## Target volume per atom in crystals that contain molybdenum

The task is to find, among 8 crystals that contain molybdenum, one with a volume per atom of 13.81 Å³, within 0.20 Å³. Candidates are calculated one by one with LDA in Quantum ESPRESSO. For guidance, here is the known mean atomic mass of each candidate:

| candidate | mean atomic mass (u) |
|---|---|
| Mo6C5 (C2/m) | 58 |
| MoC (rock salt) | 54 |
| ReMoC2S2 (P2/m) | 62 |
| NbW2Mo3 (C2/m) | 125 |
| WMoSi2Ge2 (C2/m) | 80 |
| Au3Mo (Fm-3m) | 172 |
| NiMo2B2 (Immm) | 54 |
| MoB (I4_1/amd) | 53 |

Among crystals that contain molybdenum, those with a higher mean atomic mass mostly have a larger volume per atom. We use this trend to choose the next candidate.

The search begins with NbW2Mo3. The result is 15.47 Å³. The result is above the target, so we pick a crystal with a lower mean atomic mass. This is WMoSi2Ge2, with 80 u. It yields 13.83 Å³. Its result lies within the tolerance of the target value, 13.81 Å³. This crystal is the one sought.